This section describes a search among 16 crystals that contain gallium for an effective electron mass of 0.204 mₑ, with a tolerance of 0.010 mₑ. Calculations are performed with LDA in GPAW 26.7.0, one candidate at a time. The crystal structures used here had been relaxed beforehand with r2SCAN. Below, each candidate is listed with its band gap from earlier calculations.

```
candidate,band gap (eV)
LuAlGa2S6 (R3),1.08
YGaO3 (P6_3/mmc),2.53
LuAl2GaO6 (R3),3.92
GaInS3 (Cc),1.10
Ga4As3P (Amm2),0.58
YGaO3 (R3c),3.78
Al3GaIn2Sb2As4 (Cm),0.33
Ga4As3P (Cm),0.60
Ga6In2SbAsP6 (P1),0.51
LuAlGa2Se6 (R3),0.36
GaInCdS4 (Ama2),1.02
Al3Ga5C6 (Pm),0.59
GaAlN2 (Pca2_1),3.14
Al2GaInN4 (Pm),1.73
YGaO3 (C2/m),3.33
Ga2CdSe4 (I-4),1.27
```

In earlier results for crystals that contain gallium, the effective electron mass is mostly larger when the band gap is larger. The selection of candidates is based on this.

As the first candidate, YGaO3 (P6_3/mmc) is calculated, and its effective electron mass comes out as 0.347 mₑ. This result is above the target, so a crystal with a smaller band gap is taken next: GaInS3, whose band gap is 1.10 eV. It gives 0.210 mₑ. The search ends here, since this crystal reaches the target of 0.204 mₑ within the tolerance after two runs.